Tuning the density of Al (P6_3/mmc) by biaxial strain in the (0001) plane

To find the biaxial strain in the (0001) plane giving Al (P6_3/mmc) a density of 2.668 g/cm³ (tolerance 0.004 g/cm³), a series of PBEsol calculations was run in GPAW. Calculations are available only at the following settings: 0, +1, +2 and +3 %.

At 0 %, the calculated value is 2.750 g/cm³.

The current result is too high. Since stretching a crystal usually lowers its density, the next run uses +2 %, on the side this indicates. It gives 2.682 g/cm³.

The result moved toward the target without reaching it, so the setting is taken further to +3 %, giving 2.668 g/cm³.

This is within the tolerance, and the search ends.